## Search among films with (11-20) faces that contain tin for a target electron affinity

Among 12 films with (11-20) faces that contain tin, I searched for one whose electron affinity equals 3.26 eV to within 0.05 eV, using PBEsol calculations in SIESTA, one candidate at a time. Earlier calculations provide the band gap for each candidate, as listed in the following table.

| candidate | crystal structure | film | band gap (eV) |
|---|---|---|---|
| SiSnC2(11-20) | R3m | 10.0 Å | 0.3 |
| Si2GeSnC2(11-20) | P3m1 | 3.5 Å | 0.6 |
| SiGeSn2(11-20) | R3m | 4.2 Å, H-capped | 1.7 |
| SnPbSeS(11-20) | R3m | 8.4 Å | 0.9 |
| Ge2Sn(11-20) | P-3m1 | 4.2 Å, H-capped | 1.7 |
| SiGe2Sn(11-20) | R3m | 6.2 Å, H-capped | 1.4 |
| GeSn4Te5(11-20) | R-3m | 8.8 Å | 0.4 |
| Si2Ge3Sn(11-20) | P3m1 | 4.1 Å, H-capped | 2.1 |
| Si3SnC4(11-20) | P3m1 | 8.0 Å | 0.3 |
| MgSnSb2(11-20) | R3m | 9.3 Å | 0.3 |
| ZnSnTeC(11-20) | R3m | 7.6 Å | 0.5 |
| Si2GeSn(11-20) | R3m | 8.2 Å, H-capped | 1.2 |

For films with (11-20) faces that contain tin, earlier calculations show that the electron affinity mostly falls as the band gap rises: a larger band gap usually comes with a smaller electron affinity. This guided my choice.

The electron affinity of ZnSnTeC(11-20), the first candidate, is 4.26 eV.

To bring the result down, I turned to SiGe2Sn(11-20), which has a larger band gap of 1.4 eV. Its result is 3.23 eV.

The search therefore ends here, with this crystal as the one sought.